# Selecting one of the crystals that contain aluminium by its density

We search 13 crystals that contain aluminium for a density of 4.820 g/cm³ within 0.100 g/cm³. The density of each candidate is calculated separately with LDA in VASP 6.6.1. The table gives the known mean atomic mass for every candidate.

```
candidate,structure,mean atomic mass (u)
LiAlH4,P4/mmm,6
ScAl15N16,P3m1,21
GaAlN2,P3m1,31
AlPt,CsCl type,111
Al3InN4,Cm,31
SrAl4,I4/mmm,39
BaAlGe,P-6m2,79
La3AlBi,Pm-3m,131
InAlSb2,P-4m2,96
SrAl2,P4/nmm,47
Al2Cu,P4/mmm,39
AlP,wurtzite,29
NbAl3,I4/mmm,43
```

For crystals that contain aluminium, earlier results link the mean atomic mass to the density. Those with a higher mean atomic mass mostly have a higher density. The search makes use of this trend.

For LiAlH4, the first candidate, the density is 1.036 g/cm³.

The result is below the target. A higher mean atomic mass is chosen next: SrAl2, with 47 u, which gives 3.168 g/cm³.

The last two results, joined by a straight line, point to a mean atomic mass of about 79 u. BaAlGe is nearest among those left (79 u) and gives 4.885 g/cm³.

With 4.885 g/cm³, BaAlGe meets the target of 4.820 g/cm³. The search took three runs.